The task is to find, among 11 films with (11-20) faces that contain chlorine, one whose ionisation energy equals 5.19 eV within 0.10 eV. Each candidate is calculated in turn with Quantum ESPRESSO at the PBE level.

Earlier calculations have given the band gap for every candidate. These values are collected below.

```
candidate          crystal structure                    film  band gap (eV)
GaAgSbCl(11-20)                  R3m                   8.7 Å            1.5
Sr4N2ClF(11-20)                    –  8 Å, Cl at the surface            0.7
K2HCl(11-20)                    R-3m                   8.6 Å            3.0
RbClO3(11-20)                    R3m                   6.1 Å            5.3
ScH2Cl(11-20)                 P6/mmm                   3.6 Å            2.5
Cs2PtI3Cl3(11-20)                R3m                  16.1 Å            1.2
K2NaCl3(11-20)                 P-3m1                   6.5 Å            4.1
CsGeCl3(11-20)                   R3m                   7.7 Å            3.2
CsMgCl3(11-20)              P6_3/mmc                  14.9 Å            4.7
LiCl(11-20)                 wurtzite                   7.9 Å            5.9
Tl3ICl2(11-20)                 P-6m2                   9.2 Å            2.6
```

Earlier results for films with (11-20) faces that contain chlorine show that a larger band gap mostly goes with a higher ionisation energy. This is used to guide the choice of candidates. For Sr4N2ClF(11-20), the first candidate, an ionisation energy of 2.50 eV is calculated. Since the result is too low, a larger band gap is required. The candidate CsMgCl3(11-20) (4.7 eV) gives 6.78 eV. A straight line through the last two results puts the target at a band gap of about 3.2 eV. Of the candidates left, CsGeCl3(11-20) comes nearest, at 3.2 eV. It gives 5.96 eV. A straight line through the last two results puts the target at a band gap of about 1.8 eV. Of the remaining candidates, GaAgSbCl(11-20) comes nearest (1.5 eV) and gives 5.21 eV. For GaAgSbCl(11-20), 5.21 eV is found, which satisfies the target. In all, four runs were required.